Search over share of Br replaced by Cl for the wanted volume per atom of AgBr (rock salt)

This part of the work searches over share of Br replaced by Cl for AgBr (rock salt) until its volume per atom matches 22.71 Å³ to within 0.10 Å³, using PBE calculations in VASP. The available settings are 0, 25, 50, 75 and 100 %, and nothing in between can be run.

Starting from 25 %, we get 24.21 Å³. Since the value is too high and one run can't show the direction, we checked 0 % as well, which gives 24.88 Å³. The linear estimate from the two most recent runs is about 81 %, so we went to the nearest available setting, 75 %. That gives 22.78 Å³. This is close enough to the target of 22.71 Å³, and we stop after three runs.